Strain along [001] under uniaxial stress needed for a chosen transverse strain in HfTiSn2O6 (Amm2)

This search uses PBEsol in VASP 6.6.1 to find out at which strain along [001] under uniaxial stress the transverse strain of HfTiSn2O6 (Amm2) comes to 0.55 %, within 0.05 %. The available settings are limited to -2.4, -1.2, +1.2 and +2.4 %.

The first run, at +2.4 %, gives −0.49 %. The value so far is too low. Since a crystal that is stretched in one direction usually shrinks across it, the next run uses −1.2 %, which gives 0.26 %.

Drawing a straight line through the last two results puts the target near −2.6 %. We run the nearest available setting, −2.4 %, and get 0.53 %. This is close enough to 0.55 %, and the search ends.